Which of 11 films that contain gallium has a surface energy of 0.764 J/m², within 0.040 J/m²? Calculations with PBE in VASP 6.6.1 are run for one candidate at a time. The starting point is the mean nearest-neighbour distance of each candidate, taken from earlier calculations. The table lists them.

```
candidate	crystal structure	film	mean nearest-neighbour distance (Å)
Ga4SbAs2P(010)	Cm	6.2 Å	2.45
GaIn2Sb3(010)	Imm2	13.8 Å	2.76
Ga2InAsP2(100)	Imm2	4.0 Å	2.38
GaN(001)	rock salt	12.8 Å	2.12
Al4GaP5(100)	I-4	13.1 Å	2.34
Al2GaAs2P(010)	Imm2	18.0 Å	2.41
GaInO3(0001)	R-3	14.3 Å	2.01
GaPd2(010)	Pnma	6.2 Å	2.55
GaIn4As3P2(100)	Imm2	8.5 Å	2.56
Ga2BiP(11-20)	R3m	6.3 Å	2.48
Al3GaAs3P(010)	Cm	4.0 Å	2.37
```

Earlier work on films that contain gallium links the mean nearest-neighbour distance to the surface energy inversely. Where the mean nearest-neighbour distance is larger, the surface energy mostly falls. This guides the selection.

1. The search starts with Ga4SbAs2P(010), which gives 0.549 J/m².
2. Too low a value calls for a smaller mean nearest-neighbour distance. The candidate Al4GaP5(100), with 2.34 Å, is calculated next and gives 1.465 J/m².
3. Drawing a straight line through the two latest results gives a mean nearest-neighbour distance of roughly 2.42 Å. Among those left, Al2GaAs2P(010) lies nearest, at 2.41 Å. It yields 0.737 J/m².

This is the crystal that was looked for. No further candidate needs to be examined.